Adjusting biaxial strain in the (0001) plane to reach a chosen mean nearest-neighbour distance in Ti4AlN3 (P6_3/mmc)

Task: find the biaxial strain in the (0001) plane at which the mean nearest-neighbour distance of Ti4AlN3 (P6_3/mmc) reached 2.1738 Å, within 0.0020 Å. Calculations were run with MACE-MPA-0 in MACE 0.3.16. Runs were possible only at -2.4, -1.2, 0, +1.2 and +2.4 %.

First run at 0 %: 2.1831 Å. The value so far was too high. Since stretching a crystal usually moves its atoms apart, the next run used -2.4 %, on the side this pointed to, and gave 2.1654 Å.

A linear estimate placed the target at about -1.3 %. The run was made at -1.2 % instead, as the nearest possible setting, and gave 2.1742 Å. That met the target within the tolerance. The search was closed after three runs.